Screening crystals that contain sulfur for a given band gap

This section searches 9 crystals that contain sulfur for a crystal with a band gap of 0.597 eV, allowing a deviation of 0.090 eV. Calculations with RPBE in PySCF are carried out for one candidate after another. The crystal structures were relaxed beforehand with a different method, r2SCAN. The mean atomic mass of each candidate is already known and is listed in the table below.

| candidate | mean atomic mass (u) |
|---|---|
| Ta2S5 (Pbam) | 75 |
| SnS2 (I-42d) | 61 |
| ZnS (zinc blende) | 49 |
| ZnS (rock salt) | 49 |
| Ta2S5 (P2/m) | 75 |
| SrSnS3 (P6_3mc) | 61 |
| ZnS (P6_3mc) | 49 |
| Ta2S5 (I4/mmm) | 75 |
| Ta2S5 (C2/m) | 75 |

Earlier results for crystals that contain sulfur show that those with a higher mean atomic mass mostly have a smaller band gap. This guides the choice of candidates.

The search begins with ZnS (zinc blende), and the calculation gives 2.280 eV.

This is too high, so the next candidate should have a higher mean atomic mass: Ta2S5 (Pbam), with 75 u. It gives 0.600 eV.

Since this result is within the tolerance of the target value, the search among the candidates is complete.